You wanted to know which of the 15 crystals that contain vanadium has a formation energy of -1.99 eV/atom, within 0.10 eV/atom. Since the formation energy has to be calculated for one candidate at a time, I ran them one after another with PBEsol in GPAW.

For each candidate, the mean nearest-neighbour distance is known from earlier calculations. Here they are:

```
candidate  structure  mean nearest-neighbour distance (Å)
TaVC2            P-6                                 2.04
VS           WC type                                 2.36
TiV4Si3       I4/mcm                                 2.45
Hf2TiVO8        Imm2                                 1.95
VMn        CsCl type                                 2.46
VTeF2         P4/mmm                                 2.09
Ca2ScVO6        I4/m                                 2.00
TaNbV2Si4       Pmmm                                 2.54
BiVO4         I4_1/a                                 1.84
ZrVTe8          P422                                 2.82
NbVO5             Cm                                 1.76
ZrVSe4        P4/mmm                                 2.71
VWSe4           Cmmm                                 2.45
VMoSi2          Pmmm                                 2.50
Li2VCuS4       P-42m                                 2.25
```

In earlier results for crystals that contain vanadium, the ones with a larger mean nearest-neighbour distance mostly have a higher formation energy too, so I picked candidates with that in mind.

For NbVO5, the first one I calculated, the result was -2.48 eV/atom. The value fell short, so I went on to BiVO4, whose mean nearest-neighbour distance of 1.84 Å is larger. It came out at -1.97 eV/atom. That makes this crystal the one being looked for, and the search stops here.